### How the biaxial strain in the (100) plane is chosen to give Na2CuF4 (P2_1/c) a wanted volume per atom

In this example, the biaxial strain in the (100) plane is sought at which the volume per atom of Na2CuF4 (P2_1/c) reaches 13.064 Å³, within 0.020 Å³. The question is answered by calculations with PET-OMat-S in UPET 0.3.1. It should be kept in mind that runs are possible at -1.5, -0.75, 0, +0.75 and +1.5 % and at no other settings.

The first run is made at -1.5 %, and a value of 12.604 Å³ is obtained. So far the result is too low. It is known that stretching a crystal usually gives it more volume. Accordingly, -0.75 % is tried next, and 12.715 Å³ is obtained. A linear estimate from the last two runs puts the target at about +1.61 %. Since the nearest setting that can be used is +1.5 %, the next run is made there. It gives 13.065 Å³. The target is therefore met within the tolerance, and the search ends here after three runs.

All runs described above are listed in the table below, in the order in which they were made.

```
strain (%)  volume per atom (Å³)
-1.5                      12.604
-0.75                     12.715
1.5                       13.065
```